### Finding the share of Y replaced by Ti at which YN (rock salt) attains a chosen lattice parameter a

The aim here is to find at which share of Y replaced by Ti the lattice parameter a of YN (rock salt) comes to 4.45 Å, within 0.03 Å. I answer this with PBE calculations in Quantum ESPRESSO 7.5. Calculations can be carried out only at the following settings: 0, 25, 50, 75 and 100 %.

The first run, at 0 %, gave 4.90 Å. Starting from an extreme setting gave a value that was too high. With every remaining setting on one side, 50 % was tried next, and the result was 4.60 Å. The last two runs, joined by a straight line, point to about 75 %. At 75 %, the closest available setting, I obtained 4.43 Å. The result agrees with the target within the tolerance, and the search was complete after three runs.